The aim is to find the thickness of a film with (001) faces that gives TiCu4S4 (I-42m) a band gap of 0.923 eV, to within 0.004 eV. We run calculations with PBEsol in Quantum ESPRESSO 7.5 to find it. Only the following settings are possible for the runs: 5.2, 10.5, 15.7 and 20.9 Å.

At 5.2 Å, the first run gives 0.677 eV. The search started at one end of the range, and the result was too low. That leaves only the settings on one side. I chose 10.5 Å for the next run. The result was 0.854 eV. The last step went the right way, but not far enough. So we go further, to 15.7 Å. This gives 0.923 eV. This is within the tolerance of the target, so the search ends.

The table below lists all runs in the order they were made.

<table>
<tr><th>thickness (Å)</th><th>band gap (eV)</th></tr>
<tr><td>5.2</td><td>0.677</td></tr>
<tr><td>10.5</td><td>0.854</td></tr>
<tr><td>15.7</td><td>0.923</td></tr>
</table>